Which pressure brings the volume per atom of W3Si5Ge (Fmm2) to 12.88 Å³, give or take 0.05 Å³? Runs with PET-MAD-S 1.6 in UPET settle it. The available runs cover 0, 4, 8, 12 and 16 GPa and nothing in between.

The first run, at 4 GPa, gives 13.35 Å³. The value so far is too high. Since pressure lowers the volume per atom, the next setting to try is 8 GPa, which gives 13.11 Å³. Drawing a straight line through the last two points puts the target near 11.8 GPa. The closest setting we can use is 12 GPa, and it yields 12.90 Å³. This lies close enough to the target to end the search.

For reference, the runs appear below in the sequence in which they were made.

| pressure (GPa) | volume per atom (Å³) |
|---|---|
| 4 | 13.35 |
| 8 | 13.11 |
| 12 | 12.90 |